## Finding the biaxial strain in the (11-20) plane that gives Ge5SnN8 (R-3m) the effective electron mass we want

This example shows how to search for the biaxial strain in the (11-20) plane that brings the effective electron mass of Ge5SnN8 (R-3m) to 0.25 mₑ, within 0.01 mₑ. Each run is an r2SCAN calculation in VASP. We are limited to a fixed set of settings here, namely -2.4, -1.6, -0.8 and 0 %, so no other values can be chosen.

Our first calculation is at 0 %. The result is 0.19 mₑ. Because the first run was already at an extreme setting and came out too low, only settings in the other direction remain. We therefore move to -1.6 %, which gives 0.23 mₑ. Fitting a straight line to the last two runs puts the target at about -2.40 %. Running at the nearest available setting, -2.4 %, we obtain 0.28 mₑ. No setting meets the tolerance. The target of 0.25 mₑ falls between the results for -2.4 % and -1.6 %, which are next to each other in the list of settings. Of these, -1.6 % comes closest, giving 0.23 mₑ. Drawing a straight line between the two results suggests the target would be reached at roughly -1.92 %.

The runs discussed above are collected in the table below, in the order in which they were carried out.

```
strain (%),electron mass (mₑ)
0,0.19
-1.6,0.23
-2.4,0.28
```